The target is a lattice parameter a of 5.5891 Å for CdS (zinc blende), within 0.0200 Å, and the setting to find is the share of Cd replaced by Zn. The runs used PBEsol in VASP 6.6.1. The available settings for runs are 0, 25, 50, 75 and 100 %, and no others.

At 100 %, the first run gives 5.3579 Å.

With the first run at the limit of the range giving a value that was too low, every remaining setting lies on one side of it. Next in line was 75 %, which gave 5.4768 Å.

The linear estimate from the last two runs is about 51 %. The closest setting available is 50 %, giving 5.5930 Å.

This meets the target of 5.5891 Å within the tolerance, and the search stops after three runs.